This section identifies a crystal among 10 crystals of space group P-6 whose elastic constant C33 equals 323.13 GPa within 20.00 GPa. Each candidate is calculated in turn with MACE-MPA-0 in MACE 0.3.16.

The table below gives the mean nearest-neighbour distance of every candidate from earlier calculations.

```
candidate    mean nearest-neighbour distance (Å)
Hf3Co3Si2Ge                               2.5176
CaHgSnSe3                                 2.7628
LaYBr6                                    2.9517
ScIr6AsP3                                 2.3337
TaMoN2                                    2.0487
TaCrN2                                    2.0125
LaCeCl6                                   2.9331
TaNb4VN6                                  2.0723
TaNb5C6                                   2.1574
V3Al3N8                                   1.7993
```

The choice of candidates follows a trend seen in earlier results for crystals of space group P-6. In these, a larger mean nearest-neighbour distance usually comes with a lower elastic constant C33.

1. TaNb4VN6 comes first, with a calculated elastic constant C33 of 462.40 GPa.
2. The value exceeds the target. We therefore choose ScIr6AsP3, whose mean nearest-neighbour distance is larger at 2.3337 Å, and obtain 310.57 GPa.

With this result inside the tolerance, the search identifies this crystal and concludes after two runs.